I looked for the pressure at which the lattice parameter b of ZrHfSiO6 (P2) comes to 6.345 Å, within 0.002 Å, using PET-MAD-S 1.6 in UPET. The setup allows runs at 0, 0.5, 1, 1.5 and 2 GPa and at no other settings.

The first setting is 0 GPa. The result is 6.371 Å. The value so far is too high. Since pressure usually shortens the lattice parameters, the next run was 1 GPa, which gave 6.354 Å.

A straight line through the last two runs reaches the target at about 1.53 GPa. The nearest available setting is 1.5 GPa, which gives 6.346 Å. This lies within the tolerance of the target, which ends the search.